Tuning the minimum direct gap of Li2HfWO6 (C2) by strain along [001] under uniaxial stress

We seek the strain along [001] under uniaxial stress for which the minimum direct gap of Li2HfWO6 (C2) equals 3.468 eV within 0.005 eV. The calculations are done with PBE using VASP 6.6.1. Runs were possible only at the settings -1.6, -0.8, 0, +0.8 and +1.6 %.

A first calculation at 0 % returns 3.517 eV.

This is too high. One run does not show which direction to go, so a second run is made at +0.8 %. It gives 3.540 eV.

Fitting a straight line to the last two runs points to about -1.70 %. We take -1.6 % as the nearest option. The result is 3.466 eV.

This value meets the target of 3.468 eV within the tolerance. The search is complete.